To find out which strain along [1-100] under uniaxial stress brought the uniaxial stress of Ca3AsPO8 (R3m) to 1.0 GPa (within 0.2 GPa), I did a series of calculations in Quantum ESPRESSO with PBEsol. Only the settings -2.4, -1.2, +1.2 and +2.4 % were available for runs, so I could not check anything in between.

I started at +1.2 %, which gave 0.2 GPa. With the result too low, I used the fact that more stretching needs more tensile stress to pick the side of the next step. +2.4 % gave 1.0 GPa. That matched the target of 1.0 GPa within the tolerance, so I stopped.